PtSnS4 (P3m1): adjusting biaxial strain in the (0001) plane to reach a required maximum zone-centre phonon frequency without LO shift

In this example, runs with PBE+D3(BJ) in the unnamed code are made at different settings of biaxial strain in the (0001) plane until the maximum zone-centre phonon frequency without LO shift of PtSnS4 (P3m1) lies within 0.90 cm⁻¹ of 339.35 cm⁻¹. Calculations are available only at the following settings: -0.8, 0, +0.8 and +1.6 %.

We begin at 0 %, which yields 351.79 cm⁻¹. This is too high. One run does not show which direction to take, so a second run is made at +1.6 %, giving 339.63 cm⁻¹. Since this value is within the tolerance, no further run is needed. In total, the search took two runs.